Calculations with PBEsol in VASP were performed for one candidate at a time, in order to identify among 13 films that contain arsenic one whose ionisation energy is 5.363 eV, within 0.050 eV. The mean nearest-neighbour distance of each candidate, as known from earlier calculations, is listed in the following table.

```
candidate          crystal structure    film  mean nearest-neighbour distance (Å)
Al5As2P3(11-20)                  R3m   3.9 Å                                2.329
Al3AsPN(010)                    Imm2   7.4 Å                                2.121
Ga3As2P(10-10)                P6_3mc   6.8 Å                                2.365
MgGeAs2(110)                   I-42d   8.4 Å                                2.444
Ga5As2P3(100)                     C2  13.1 Å                                2.403
Al3InBi3As(010)                   Cm   4.4 Å                                2.597
Ga2SbAs(11-20)                   R3m   8.3 Å                                2.493
BaZn2As2(101)                 I4/mmm   7.8 Å                                2.635
AlGa2SbAs2(11-20)               P3m1   6.2 Å                                2.488
Al2In3As3P2(010)                  Cm   8.3 Å                                2.436
Ga5As3P2(010)                     Cm   3.9 Å                                2.337
BaCdAsF(100)                  P4/nmm   8.8 Å                                2.597
LaZnAgAs2(11-20)                P3m1   6.4 Å                                2.589
```

The selection was guided by earlier results for films that contain arsenic, in which a larger mean nearest-neighbour distance is mostly accompanied by a lower ionisation energy.

A value of 4.998 eV was obtained for the first candidate, Ga3As2P(10-10).

This result is too low, so a candidate with a smaller mean nearest-neighbour distance was taken next: Al5As2P3(11-20), with a mean nearest-neighbour distance of 2.329 Å. It gave 5.871 eV.

By a linear estimate from the two latest results, the target corresponds to a mean nearest-neighbour distance of about 2.350 Å. The closest remaining candidate, Ga5As3P2(010) at 2.337 Å, yielded 5.349 eV.

Since the result corresponds to the target of 5.363 eV, this crystal was taken as the one sought.